## Which of the crystals of space group Cmce has the wanted density

The task: among 11 crystals of space group Cmce, find a crystal with a density of 3.28 g/cm³, within 0.30 g/cm³. VASP with PBE calculates one candidate after another.

Each candidate comes with a known mean atomic mass, as listed below:

| candidate | mean atomic mass (u) |
|---|---|
| Mg | 24.30 |
| Bi | 208.98 |
| O | 16.00 |
| ZrPb2O4 | 81.37 |
| Ga | 69.72 |
| Sn | 118.71 |
| Ru | 101.07 |
| Si | 28.09 |
| Te | 127.60 |
| C | 12.01 |
| SnO | 67.35 |

To choose among the candidates, the search uses what earlier results show for crystals of space group Cmce, namely that a higher mean atomic mass mostly comes with a higher density.

The search starts with ZrPb2O4, whose density comes out as 8.37 g/cm³.

This is too high, so the next candidate has a lower mean atomic mass: C, with 12.01 u. It gives 3.31 g/cm³.

That matches the target of 3.28 g/cm³, and the search stops after two runs.